This exercise finds the biaxial strain in the (010) plane giving TiW (Cmmm) a density of states near the Fermi level of 1.54 states/eV per atom, within 0.01 states/eV per atom. All runs are vdW-DF-cx calculations in VASP 6.6.1. The crystal structures were relaxed with PBE before these calculations. The choice of settings is limited to 0, +1, +2 and +3 %.

The first run, at 0 %, gives 1.42 states/eV per atom. The first result, taken at an end of the range, was too low. This leaves only one direction open. Running with +1 % gives 1.45 states/eV per atom. The last step went the right way but not far enough. The next run, at +3 %, gives 1.54 states/eV per atom. The result lies within the tolerance, and the target of 1.54 states/eV per atom is met after three runs.